### Which of the crystals that contain strontium has the wanted formation energy

Goal: find among 11 crystals that contain strontium one with a formation energy of -1.6537 eV/atom within 0.1000 eV/atom. Candidates are calculated one after another using LDA in GPAW.

Table of volumes per atom, one per candidate, from earlier calculations:

<table>
<tr><th>candidate</th><th>structure</th><th>volume per atom (Å³)</th></tr>
<tr><td>SrHfGa10Co2</td><td>Pmmm</td><td>16.1</td></tr>
<tr><td>SrCuPbO3</td><td>Imm2</td><td>14.0</td></tr>
<tr><td>Sr2FeCoO6</td><td>Fm-3m</td><td>10.4</td></tr>
<tr><td>SrZr2PbO6</td><td>Pmm2</td><td>13.8</td></tr>
<tr><td>Sr2NbSnO6</td><td>P4/mmm</td><td>12.8</td></tr>
<tr><td>Sr2PI</td><td>R-3m</td><td>32.1</td></tr>
<tr><td>SrCaPd4P4</td><td>Cmmm</td><td>16.4</td></tr>
<tr><td>SrMg2As2</td><td>P-3m1</td><td>23.8</td></tr>
<tr><td>SrCa3Zn2N4</td><td>Amm2</td><td>15.9</td></tr>
<tr><td>BaSrZnMoO6</td><td>R-3m</td><td>12.3</td></tr>
<tr><td>SrAg2Sn2</td><td>I4/mmm</td><td>23.9</td></tr>
</table>

Earlier results for crystals that contain strontium show a trend. Those with a larger volume per atom mostly have a higher formation energy. This guides the choice of the next candidate.

1. SrHfGa10Co2 is calculated first. It gives -0.3803 eV/atom.
2. The result is above the target. Sr2FeCoO6 has a smaller volume per atom (10.4 Å³) and is tried next. It gives -2.2159 eV/atom.
3. Drawing a straight line through the last two results gives a volume per atom of about 12.1 Å³. BaSrZnMoO6, at 12.3 Å³, is the nearest candidate left. Its result is -2.7121 eV/atom.
4. Unexpected: BaSrZnMoO6 ends up further from the target. The volume per atom is not the whole story. The search continues. Since the value falls short, we look for a larger volume per atom. SrCa3Zn2N4 has 15.9 Å³, and its result is -0.9106 eV/atom.
5. Linear estimate: volume per atom about 14.4 Å³. Closest left: SrCuPbO3, at 14.0 Å³. Value: -1.7139 eV/atom.

This is the crystal the search was for. The search ends.